Candidates for a target c-axis Drude plasma energy among crystals that contain zirconium

This section searches 14 crystals that contain zirconium for one with a c-axis Drude plasma energy of 4.65 eV to within 0.10 eV, calculating the c-axis Drude plasma energy of each candidate in turn with PBEsol in VASP. Earlier calculations give the following values of the Fermi velocity for the candidates.

| candidate | mean Fermi velocity (×10⁵ m/s) |
|---|---|
| ZrVSi2 (P4/mmm) | 2.93 |
| ZrNbCN (P3m1) | 4.87 |
| LuZrN2 (R-3m) | 8.40 |
| ZrAl (P4/mmm) | 4.90 |
| ZrAs (NiAs type) | 4.19 |
| ZrTaC2 (P4/mmm) | 7.50 |
| ZrIn (P4/nmm) | 3.17 |
| Zr2Cd (I4/mmm) | 3.60 |
| ZrTaGe2 (P4/mmm) | 4.57 |
| ZrHfCO (P3m1) | 4.26 |
| ZrNbSi2 (R-3m) | 3.84 |
| Zr2Zn (I4/mmm) | 3.33 |
| ZrAlC2 (R-3m) | 4.41 |
| ZrNbCN (R3m) | 6.80 |

Earlier results for crystals that contain zirconium show that those with a higher Fermi velocity mostly have a higher c-axis Drude plasma energy. This guides the choice of candidates.

1. Run 1: ZrHfCO, c-axis Drude plasma energy 4.10 eV.
2. This is too low, so a crystal with a higher Fermi velocity is next: ZrAl, with a Fermi velocity of 4.90 ×10⁵ m/s. It gives 4.76 eV.
3. A straight line through the last two results puts the target at a Fermi velocity of about 4.79 ×10⁵ m/s. Of the remaining candidates, ZrNbCN (P3m1) comes nearest (4.87 ×10⁵ m/s). It gives 4.61 eV.

The target of 4.65 eV is met by ZrNbCN (P3m1), at 4.61 eV. Total: three runs.